### Finding the biaxial strain in the (10-10) plane that gives YMnO3 (P6_3/mmc) the desired volume per atom

At which biaxial strain in the (10-10) plane does the volume per atom of YMnO3 (P6_3/mmc) come to 12.887 Å³, within 0.020 Å³? The question was answered with PET-OMat-S calculations carried out in UPET. Runs are available at -1, 0, +1 and +2 % and at no other settings, which means the setting in question can only be one of these.

At -1 %, the first value obtained is 12.751 Å³. It is known that stretching a crystal usually gives it more volume. With the current value too low, this pointed the search toward +1 %, and the run there gave 13.012 Å³. From a straight line through the last two runs, the target should be reached at about 0.0 %. The next run is therefore made at 0 %, the nearest setting available, and gives 12.884 Å³. The result is within the tolerance of the target, which concludes the search.